The aim is to identify, among 13 sulfur-doped crystals, a crystal with a change in volume per atom within 0.200 % of 3.953 %. The change in volume per atom is obtained with PET-OMat-S in UPET for a single candidate at a time. Earlier calculations provide the distance to the site's neighbours for every candidate. These values are given in the following table.

```
candidate	crystal structure	defect	mean distance to neighbours (Å)
ZrTi2CN2	I4mm	S-doped, cell of 30 atoms	2.408
Sn3N4	P6_3/m	S-doped, cell of 28 atoms	2.495
Ge3N4	Fd-3m	S-doped, cell of 28 atoms	2.288
GaInSbAs	R3m	S-doped, cell of 28 atoms	2.622
YVO4	I4_1/a	S-doped, cell of 24 atoms	2.214
Hf2SnC	P6_3/mmc	S-doped, cell of 32 atoms	2.451
Al2Ga2InAs5	R3m	S-doped, cell of 30 atoms	2.586
AuSnSb	P2_13	S-doped, cell of 24 atoms	2.685
GaAgSe2	I-42d	S-doped, cell of 40 atoms	2.454
K3I2Cl	P-3m1	S-doped, cell of 24 atoms	3.291
Li2BrCl	Imma	S-doped, cell of 32 atoms	2.471
AuO	P2_1/c	S-doped, cell of 32 atoms	2.288
Ga4CdSb4Se	R3m	S-doped, cell of 30 atoms	2.567
```

Within sulfur-doped crystals, earlier calculations show that a smaller change in volume per atom mostly accompanies a larger distance to the site's neighbours. Candidates are chosen with this in mind.

For S-doped YVO4, the first candidate, the calculation yields 4.352 %. This is too high, so a crystal with a larger distance to the site's neighbours is taken next: S-doped Ge3N4, whose distance to the site's neighbours is 2.288 Å. It gives 4.530 %. This runs counter to the guiding tendency: S-doped Ge3N4 is further from the target than before. The distance to the site's neighbours accounts for the result only in part, and the search continues. As the result exceeds the target, the next candidate should have a larger distance to the site's neighbours. S-doped Hf2SnC, with 2.451 Å, gives 1.897 %. A smaller distance to the site's neighbours is called for, as the last value was too low. For S-doped ZrTi2CN2, with a distance to the site's neighbours of 2.408 Å, the calculation gives 3.853 %. The calculation for S-doped ZrTi2CN2 gives 3.853 %, which satisfies the target of 3.953 %. In all, four runs were made.